Among 10 crystals that contain cadmium, we look for one with a band gap of 1.70 eV, within 0.07 eV. The band gap is calculated with HSE06+D3(BJ)-ATM in the unnamed plane-wave code for one candidate after another. The crystal structures used here had been relaxed beforehand with PBE.

For every candidate the mean atomic mass is known beforehand, and we list it below.

| candidate | structure | mean atomic mass (u) |
|---|---|---|
| ZnCd3O4 | P-43m | 58.3 |
| Ba2Cd2BiAsF2 | P2_1/m | 102.7 |
| ScAl2InCd2O8 | Pm | 40.5 |
| BaCdBiF | P4/nmm | 119.4 |
| MgZn2Cd2S5 | R3m | 54.0 |
| Zn3CdSe2S2 | P3m1 | 66.3 |
| BaCdAsF | P4/nmm | 85.9 |
| CdHgTeS | R3m | 118.2 |
| ZnCdTeSe | R3m | 96.1 |
| Ba2Cd2BiAsF2 | P4mm | 102.7 |

For crystals that contain cadmium, earlier results suggest that mean atomic mass and band gap mostly move in opposite directions. A candidate with a higher mean atomic mass is therefore likely to have a smaller band gap, and we choose accordingly.

First we calculate MgZn2Cd2S5 and find 2.60 eV.

The result is above the target. We therefore try BaCdAsF, with a higher mean atomic mass of 85.9 u, and obtain 1.68 eV.

This value is within the tolerance, so this crystal is the one we wanted.